Question: at which biaxial strain in the (11-20) plane does the band gap of MoTe2 (P6_3/mmc) reach 1.257 eV, within 0.005 eV? Answered with HISS calculations in the unnamed code. Geometry relaxation was done separately, with r2SCAN+rVV10. Calculations can be done at -0.75, 0, +0.75 and +1.5 % only.

Run 1 at 0 % yields 1.227 eV. This is too low, but one point gives no direction. Trying -0.75 %, which gives 1.182 eV. A straight line through the last two runs reaches the target at about +0.50 %. Nearest available setting: +0.75 %, giving 1.257 eV. This meets the target within the tolerance, and no further runs are needed.